Matching a desired volume per atom within a set of crystals that contain tantalum

Among 11 crystals that contain tantalum, I looked for one with a volume per atom of 18.56 Å³ within 0.40 Å³, calculating the volume per atom with PBE in VASP for one candidate at a time. The mean atomic mass of each candidate is already known and is listed in the table below.

| candidate | structure | mean atomic mass (u) |
|---|---|---|
| Ta3H8 | Pm-3m | 50.08 |
| TaAlO4 | C2/m | 45.32 |
| Ta3SiO4 | Pm-3m | 79.37 |
| TaC2 | I4/mmm | 68.32 |
| CaTa2 | P6/mmm | 133.99 |
| TaSiO4 | F-43m | 45.51 |
| TaSi3 | Fm-3m | 66.30 |
| TaSi2 | P6_222 | 79.04 |
| Ta3N | P-62m | 139.21 |
| NaTa3O3 | I4mm | 87.69 |
| Ta2AlF3 | P6/mmm | 74.31 |

Within crystals that contain tantalum, earlier calculations show that the volume per atom mostly rises together with the mean atomic mass, such that a higher mean atomic mass means a larger volume per atom. The search followed this trend. The search opened with TaSiO4, which yielded 9.99 Å³. The result lies below the target, which calls for a higher mean atomic mass. I took NaTa3O3, at 87.69 u, and its calculation gave 12.24 Å³. With the result too low, I selected CaTa2, which has a higher mean atomic mass of 133.99 u. It yielded 21.50 Å³. After three runs, the search ends without a match. The results so far, together with the rule that guided the search, place the wanted crystal at a mean atomic mass between 87.69 u and 133.99 u, yet none of the untried candidates falls in that interval. The closest value I obtained was 21.50 Å³, for CaTa2.